The question is at which thickness of a film with (11-20) faces the ionisation energy of MgTe (wurtzite) reaches 5.889 eV, within 0.001 eV. Calculations with PBEsol in VASP 6.6.1 are used to answer it. Calculations could be carried out only at the following settings: 6.8, 11.4, 16 and 20.5 Å.

Starting at 11.4 Å, the calculation yielded 5.886 eV. The value falls short of the target, and one run alone does not indicate the direction. A second run at 20.5 Å gave 5.889 eV. This result falls within the accepted tolerance around the target of 5.889 eV. No further setting was tested.